Search among crystals that contain lead for a specified transverse speed of sound

Among 12 crystals that contain lead, a crystal with a transverse speed of sound of 2.4 km/s (tolerance 0.1 km/s) is sought. Candidates are calculated one after the other with PET-OMat-S using UPET 0.3.1. Known values of the mean atomic mass are given for all candidates in the following table.

| candidate | mean atomic mass (u) |
|---|---|
| NdSn2Pb (P4/mmm) | 147.2 |
| Si4PbC5 (P3m1) | 38.0 |
| Si5PbC6 (P31m) | 35.0 |
| Fe3Co3Pb2C2 (P-4m2) | 78.3 |
| MgPbAsP (I2_12_12_1) | 84.4 |
| Sn2PbTe2Se (P3m1) | 129.8 |
| LaPb3 (Cu3Au type) | 190.1 |
| SiGePbC (I2_12_12_1) | 80.0 |
| Pb6Te3Se2S (C2/m) | 151.3 |
| Ge2Sn3Pb (P3m1) | 118.1 |
| Pb7Te2S5 (C2/m) | 133.3 |
| GePb6C (Cm) | 166.0 |

For crystals that contain lead, a lower transverse speed of sound has mostly been found together with a higher mean atomic mass in earlier results, and candidates are chosen on this basis.

For Ge2Sn3Pb, the first candidate, a transverse speed of sound of 1.7 km/s is calculated.

As the value lies below the target, MgPbAsP is selected, having a lower mean atomic mass of 84.4 u. It gives 1.9 km/s.

Too low a value calls for a lower mean atomic mass, and Fe3Co3Pb2C2, with 78.3 u, is calculated next, yielding 2.4 km/s.

This crystal is accordingly taken as the one that was looked for, and no further crystals are examined.